## Finding a wanted maximum zone-centre phonon frequency without LO shift among crystals that contain lead

The task is to identify, from 12 crystals that contain lead, a crystal whose maximum zone-centre phonon frequency without LO shift equals 244 cm⁻¹ within 20 cm⁻¹. I proceed candidate by candidate, calculating the maximum zone-centre phonon frequency without LO shift with PET-OMat-S in UPET.

Earlier calculations provide the volume per atom of every candidate, and I collect them here.

| candidate | structure | volume per atom (Å³) |
|---|---|---|
| CdPbSe2 | R3m | 34.6 |
| Zr2Si3Pb | C2/m | 19.0 |
| PbS | NiAs type | 27.4 |
| Si2PbC3 | I-4m2 | 12.8 |
| Hg2Pb3Se2S3 | R3m | 26.0 |
| ZnSnPbSe3 | P3m1 | 33.1 |
| Au4GePbP4 | Amm2 | 20.9 |
| PbHF | half-Heusler | 17.2 |
| Be3Pb3Se4S2 | P4mm | 23.8 |
| CaWPb2O6 | Fm-3m | 14.8 |
| Pb7Se3S4 | R-3m | 28.3 |
| CuHgPb2O4 | P4/mmm | 17.2 |

In earlier results for crystals that contain lead, the volume per atom and the maximum zone-centre phonon frequency without LO shift have mostly moved in opposite directions, a larger volume per atom going with a lower maximum zone-centre phonon frequency without LO shift. I follow this trend in picking the next candidate.

1. I began with CuHgPb2O4, for which the maximum zone-centre phonon frequency without LO shift comes out as 590 cm⁻¹.
2. The result is above the target. Moving to a larger volume per atom, I took PbS, at 27.4 Å³, which gives 234 cm⁻¹.

With this, I have found the crystal sought. The search took two runs.